# Identifying a crystal among films that contain hafnium with a required ionisation energy

This brief records a search among 12 films that contain hafnium for an ionisation energy of 6.427 eV (tolerance 0.100 eV). Each candidate is calculated in turn with CP2K at the PBEsol level. All calculations start from geometries previously relaxed with r2SCAN.

Previous calculations give the following band gaps for the candidates.

| candidate | crystal structure | film | band gap (eV) |
|---|---|---|---|
| Sc2HfGeO7(010) | Cm | 13.2 Å | 3.862 |
| ZrHfO4(010) | Pc | 15.7 Å | 3.830 |
| HfSi2C3(110) | Cmc2_1 | 14.9 Å | 0.405 |
| Hf2N2O(100) | C2/m | 17.7 Å | 1.949 |
| MgHf2O5(001) | Cmcm | 5.2 Å | 3.280 |
| HfMoN2O2(001) | C2/m | 13.0 Å | 1.230 |
| HfGeO4(010) | Cmmm | 6.6 Å | 2.110 |
| HfO2(001) | P4_2/mnm | 6.4 Å | 4.235 |
| ZrHf3O8(100) | Cmmm | 6.8 Å | 3.943 |
| MgHfIn2O6(11-20) | P-3m1 | 3.5 Å | 2.072 |
| HfSiC2(11-20) | R3m | 9.9 Å | 0.801 |
| HfTe2(001) | Fd-3m | 5.6 Å | 0.462 |

The selection is guided by a trend seen in earlier results for films that contain hafnium: those with a larger band gap tend to have a higher ionisation energy.

The first candidate is MgHf2O5(001), with an ionisation energy of 5.482 eV.

The value lies below the target. Moving to a larger band gap, the next choice is HfO2(001) (band gap: 4.235 eV), with the result 6.437 eV.

The search concludes with HfO2(001), which gives 6.437 eV. In all, two runs were made.